We look for the isotropic strain that brings the width of the top valence band of PbS (Cmcm) to 2.01 eV, within 0.04 eV, using PBE+D3(BJ) calculations in the unnamed plane-wave code. Only the settings -1.83, -1, 0, +0.43, +1.31, +3.71 and +5.4 % are available for calculation.

At −1 %, the calculation returns 2.26 eV. This exceeds the target. A second setting, 0 %, tells us more: it gives 2.14 eV. Drawing a straight line through the two latest points puts the target near +1.08 %. At +1.31 %, the nearest setting we can use, the value is 1.99 eV. The value falls inside the tolerance around the target, which ends the search after three runs.